Which of 12 crystals of space group I-42m has an effective electron mass of 0.16 mₑ, within 0.01 mₑ? We calculate the effective electron mass with r2SCAN in GPAW, one candidate at a time.

The following table shows the band gap for all candidates, known from earlier calculations.

| candidate | band gap (eV) |
|---|---|
| CaCu2GeSe4 | 0.96 |
| Al4As3P | 1.73 |
| Li2HgSiTe4 | 1.18 |
| ZnAg2SiS4 | 1.63 |
| Na2CdSiS4 | 2.31 |
| NaMg2AlSe4 | 3.21 |
| Na2SrSiS4 | 3.56 |
| Mg2AlCuSe4 | 1.93 |
| NaLaPb2O6 | 0.44 |
| SrTiAl2O6 | 1.72 |
| CdAg2SiS4 | 1.38 |
| LaAl2BiO6 | 3.01 |

Among crystals of space group I-42m, earlier results show the effective electron mass mostly rising with the band gap: a larger band gap usually means a larger effective electron mass. This guides the search.

Starting with NaMg2AlSe4, we get an effective electron mass of 0.23 mₑ. The result is above the target. We therefore pick a crystal with a smaller band gap, LaAl2BiO6 (3.01 eV), and get 0.31 mₑ. The result for LaAl2BiO6 moved away from the target, against the rule of thumb. So the band gap is not all that counts. We continue the search. Since we are above the target, we move to a smaller band gap and try Na2CdSiS4, with a band gap of 2.31 eV. This gives 0.28 mₑ. The value is too high, so we choose Al4As3P, which has a smaller band gap of 1.73 eV. The calculation gives 0.31 mₑ. With Al4As3P, the result moved the wrong way. The rule of thumb does not always hold, so other things besides the band gap matter. The search continues. We need a lower result, which points to a smaller band gap. CdAg2SiS4, with 1.38 eV, gives 0.21 mₑ. The last two results, joined by a straight line, point to a band gap of about 1.20 eV. Among those left, Li2HgSiTe4 is closest at 1.18 eV. It gives 0.15 mₑ. That is close enough to the target of 0.16 mₑ, so the search ends with this crystal after six runs.